## SiGe3 (R3m): dependence of the ionisation energy on thickness of a hydrogen-capped film with (11-20) faces

Target: an ionisation energy of 4.56 eV (tolerance 0.01 eV) for SiGe3 (R3m), adjusted through the thickness of a hydrogen-capped film with (11-20) faces. Method: PBE+D3, SIESTA. The calculations used crystal structures that had been relaxed with LDA. Calculations are available only at 5.9, 7.9, 9.8 and 11.8 Å.

The search starts at 9.8 Å, with a result of 4.34 eV. The result lies below the target. A second run at 11.8 Å, needed to establish the direction, gives 4.30 eV. The direction of the last step was wrong. Reversing it, the run at 7.9 Å gives 4.42 eV. The value approached the target but did not reach it. The next run, at 5.9 Å, yields 4.56 eV. This is within the tolerance, and the search ends after four runs.